**Comparing crystals of space group P-3m1 against a target elastic constant C11**

The question is which of 13 crystals of space group P-3m1 has an elastic constant C11 of 141.00 GPa, within 10.00 GPa. To answer it, the elastic constant C11 is calculated with PET-OMAD-S in UPET 0.3.1, one candidate after the other.

Earlier calculations give the mean nearest-neighbour distance for every candidate, as shown in the table.

```
candidate  mean nearest-neighbour distance (Å)
GePb2Se3                                2.9231
CdPb2Se3                                2.9350
Cu2Ir                                   2.5410
SrIn2H2                                 2.0797
Ca2MgS3                                 2.7172
MgZn2N2                                 2.0813
CuPtSn2                                 2.6520
SrMg2Sb2                                2.9555
CaBe2As2                                2.4346
KInBr2                                  3.2673
ReW2O9                                  1.8782
ZrTa2N3                                 2.1936
GeSn2S3                                 2.7799
```

The choice here is guided by earlier results for crystals of space group P-3m1: a larger mean nearest-neighbour distance mostly comes with a lower elastic constant C11. We start with GeSn2S3, which gives 98.95 GPa. Since the value is too low, we turn to CuPtSn2, with a smaller mean nearest-neighbour distance of 2.6520 Å. The result is 138.04 GPa. With 138.04 GPa, CuPtSn2 meets the target, after two runs in all.